# Screening crystals of two elements for a target maximum zone-centre phonon frequency without LO shift

Which crystal should we pick? The candidates are 16 crystals of two elements. The goal is a maximum zone-centre phonon frequency without LO shift of 149.9 cm⁻¹, within 30.0 cm⁻¹. We compute the maximum zone-centre phonon frequency without LO shift of each candidate separately, with AM05 in Quantum ESPRESSO 7.5. From earlier calculations, we have the following values of volume per atom.

| candidate | structure | volume per atom (Å³) |
|---|---|---|
| MgTl | CsCl type | 23.78 |
| PtO | P4_2/mmc | 12.71 |
| MgS | wurtzite | 22.73 |
| HfN | rock salt | 11.39 |
| ZnS | wurtzite | 19.26 |
| SiC | zinc blende | 10.37 |
| Au2Pb | cubic Laves | 20.93 |
| Ir3Si | Cu3Au type | 13.54 |
| CsCl | CsCl type | 35.81 |
| LaH2 | fluorite | 14.71 |
| ScN | rock salt | 11.17 |
| CsBr | CsCl type | 40.73 |
| CsI | CsCl type | 49.15 |
| InRh | CsCl type | 16.21 |
| GeO2 | rutile | 9.50 |
| CdTe | wurtzite | 34.88 |

For crystals of two elements, past results show a trend. When the volume per atom is larger, the maximum zone-centre phonon frequency without LO shift is mostly lower. We let this guide the search. The first candidate is Au2Pb. Its maximum zone-centre phonon frequency without LO shift comes out at 184.8 cm⁻¹. Above the target, so the next candidate should have a larger volume per atom. MgS, at 22.73 Å³, gives 332.0 cm⁻¹. The value for MgS went the wrong way. A rule of thumb is only a tendency. Clearly the volume per atom is not the whole story. We keep searching. Since the value exceeds the target, the next candidate should have a larger volume per atom. This is CdTe, at 34.88 Å³, which yields 141.1 cm⁻¹. That is our crystal. In total we made three runs.